The goal is to find which of 11 crystals of three elements has a band gap of 3.2 eV, within 0.2 eV. The band gap is calculated with HSE06 in the unnamed plane-wave code, one candidate at a time. The structures used here come from an earlier relaxation with r2SCAN. The mean atomic mass does not need to be calculated. The table lists it for every candidate.

```
candidate,mean atomic mass (u)
Lu2Si2O7 (P2_1/m),47
YPt2Ge2 (P4/nmm),125
VGa3O7 (R3m),34
InSnBi (I4mm),148
Ge3SnO8 (Pmmm),39
Sc2GeSe (R-3m),60
SrCd2O3 (Immm),60
NbFeO4 (P2/c),35
Ca2Cr2O5 (Pbam),29
ZrTiO4 (Pmma),34
SrCuAs (P6_3/mmc),75
```

The choice of candidate follows earlier results. For crystals of three elements, the band gap mostly falls as the mean atomic mass rises.

I started with ZrTiO4. The calculation gives 3.6 eV. This is too high. The next choice is Ge3SnO8, which has a higher mean atomic mass of 39 u. Its result is 3.1 eV. This crystal meets the target. No further candidates need to be checked.